**A crystal with a target minimum direct gap among crystals that contain magnesium**

The question is which of 9 crystals that contain magnesium has a minimum direct gap of 1.47 eV, within 0.06 eV. The minimum direct gap is calculated with LDA in GPAW 26.7.0, one candidate at a time.

Earlier calculations already give the formation energy of every candidate. They are listed below.

| candidate | structure | formation energy (eV/atom) |
|---|---|---|
| Mg2ZrSnO6 | Fm-3m | -2.3577 |
| MgGe2O4 | Imma | -2.0860 |
| MgCdS2 | I-42d | -1.1047 |
| CsMgAgSe2 | P-4m2 | -0.4058 |
| Mg2GaAgS4 | I-42m | -1.0517 |
| MgCd2Te3 | P3m1 | -0.5204 |
| MgCdSe2 | R-3m | -0.8539 |
| LuMgAlO4 | I4mm | -2.7434 |
| MgCdSe2 | I-42d | -0.8886 |

Earlier results for crystals that contain magnesium point to a rule that holds for most of them: a higher formation energy goes with a smaller minimum direct gap. The candidates were picked on that basis.

Mg2GaAgS4 comes first. The calculation gives 2.04 eV.

Too high. I moved to a higher formation energy with CsMgAgSe2 (-0.4058 eV/atom), which gives 0.51 eV.

A straight line through the last two results puts the target at a formation energy of about -0.8111 eV/atom. Of those left, MgCdSe2 (R-3m) comes nearest (-0.8539 eV/atom), and it gives 0.67 eV.

That is too low, so the next candidate has a lower formation energy: MgCdSe2 (I-42d), at -0.8886 eV/atom. It gives 1.47 eV.

That meets the target of 1.47 eV, and the search stops after four runs.